The task was to identify, among 9 crystals of space group Cm, a crystal with a band gap of 1.139 eV ± 0.040 eV. I calculated candidates one by one using LDA in VASP. From earlier calculations I already have the mean nearest-neighbour distance for every candidate, as shown in the following table.

```
candidate	mean nearest-neighbour distance (Å)
MgCu2SiSe3S	2.262
AlGa6InAs6P2	2.402
MgVPO6	1.646
HfGeSn2N4	1.962
GaInN2	1.981
Cd6TeSe2S3	2.541
Ga2In4As3P3	2.466
Al4CoNi3Si4	2.318
Si7Ge3SnC5	2.013
```

To choose among the candidates, I rely on earlier results for crystals of space group Cm, which show that those with a larger mean nearest-neighbour distance mostly have a smaller band gap.

1. I started with MgVPO6 and obtained 2.118 eV.
2. The result is above the target. Next came Si7Ge3SnC5, with a larger mean nearest-neighbour distance of 2.013 Å, which gave 0.000 eV.
3. Since the value falls short of the target, I took HfGeSn2N4, whose mean nearest-neighbour distance is smaller at 1.962 Å. The result was 1.123 eV.

This crystal is the one I was looking for.